## The mean nearest-neighbour distance of crystals that contain magnesium: a targeted search

Aim of this experiment: find, among 10 crystals that contain magnesium, one with a mean nearest-neighbour distance of 2.48 Å (tolerance 0.02 Å). Method: PBEsol+U in VASP, one candidate after the other. Before the search, the mean atomic mass of each candidate is available. The values are these:

```
candidate	structure	mean atomic mass (u)
Mg3Zn2O5	I4/mmm	28.37
MgCoF4	Cmmm	26.54
MgCO3	R-3c	16.86
Mg5ZnO6	C2/m	23.57
MgZnCdO3	Cm	41.68
Ba3MgP2O	P4/mmm	73.46
Mg4CdSe4S	Imm2	55.76
MgMoN2	P6_3/mmc	37.07
MgZnO2	P-6m2	30.42
MgCd3Se2S2	P3m1	72.95
```

For crystals that contain magnesium, earlier results indicate that the mean nearest-neighbour distance is mostly larger when the mean atomic mass is higher. The next candidate is chosen with this in mind. The first candidate is MgCd3Se2S2. Its mean nearest-neighbour distance comes out as 2.55 Å. The value exceeds the target. A candidate with a lower mean atomic mass is Mg4CdSe4S (55.76 u), and its result is 2.54 Å. That is too high, so a crystal with a lower mean atomic mass is next: MgZnCdO3, with a mean atomic mass of 41.68 u. It gives 1.97 Å. Here the search is closed with a negative result. The wanted crystal, aimed at 2.48 Å, should have a mean atomic mass from 41.68 u to 55.76 u, judging by the guiding rule and the data at hand. No untried candidate has a mean atomic mass there. Of all three runs, the one closest to the goal gave 2.54 Å for Mg4CdSe4S.